**Screening films with (100) faces that contain oxygen by ionisation energy**

We are looking among 10 films with (100) faces that contain oxygen for one with an ionisation energy of 5.184 eV, give or take 0.200 eV. Candidates are calculated one by one with PBEsol in the unnamed code.

Here is the mean nearest-neighbour distance of each candidate, taken from earlier calculations:

\begin{tabular}{lrrr}
\hline
candidate & crystal structure & film & mean nearest-neighbour distance (Å) \\
\hline
Y2O3(100) & C2/m & 11.3 Å & 2.21 \\
TiO2(100) & Pbcn & 9.1 Å & 1.84 \\
CuBiTeO(100) & P4/nmm & 8.0 Å & 2.33 \\
Ba2Cu2O3(100) & C2/m & 19.4 Å & 1.97 \\
TiGeO4(100) & Cmmm & 6.4 Å & 1.83 \\
Ga2O3(100) & Pbcn & 7.4 Å & 1.89 \\
HfO2(100) & Pca2\_1 & 7.8 Å & 1.99 \\
TiWO5(100) & Pmn2\_1 & 3.8 Å & 1.78 \\
Li2ScInO4(100) & I-4m2 & 10.6 Å & 2.10 \\
ZrTiO4(100) & – & 10 Å, O at the surface & 1.93 \\
\hline
\end{tabular}

For films with (100) faces that contain oxygen, earlier results point to a trend: as the mean nearest-neighbour distance goes up, the ionisation energy mostly goes down. So a larger mean nearest-neighbour distance suggests a lower ionisation energy, and we pick accordingly.

Our first run is on HfO2(100), which gives 7.206 eV. The result is above target, so a larger mean nearest-neighbour distance is called for. Y2O3(100) has 2.21 Å and comes out at 5.196 eV. So this is the one, and the search ends here.